At which strain along [001] under uniaxial stress does the band gap of Ca3Al2N4 (C2/c) come to 2.554 eV, within 0.009 eV? This is determined with PBE in VASP 6.6.1. No settings other than -2, -1, 0, +1 and +2 % were considered in the runs.

A first run at -2 % gives 2.436 eV. A value that is too low was obtained in the first run, which used the extreme setting. Only one side is therefore left, and 0 % is run next, giving 2.537 eV.

The setting is moved on in the same direction to +1 %, as the last step was too short. The result is 2.584 eV. No setting meets the target. The neighbouring settings 0 % and +1 % give results on either side of 2.554 eV, but neither lies within the tolerance. The closer of the two is 0 %, with 2.537 eV. Linear interpolation between them reaches the target at about +0.4 %.